We look for the biaxial strain in its plane at which Mo3TeS5 (single layer) has a minimum direct gap of 1.626 eV. A deviation of up to 0.020 eV is accepted. Each run is a PBEsol calculation with VASP. Runs can be done at 0, +0.5, +1 and +2 % and nowhere else. Any answer has to come from one of these settings.

We start at 0 %. The result is 1.694 eV.

The opening run used one end of the settings. Its value is above what we want. Only the settings on one side can help now. With +1 %, the result is 1.557 eV.

Drawing a straight line through the last two results gives about +0.50 %. The next run is at +0.5 %, the nearest option. The result is 1.639 eV.

That is close enough to 1.626 eV. We stop after three runs.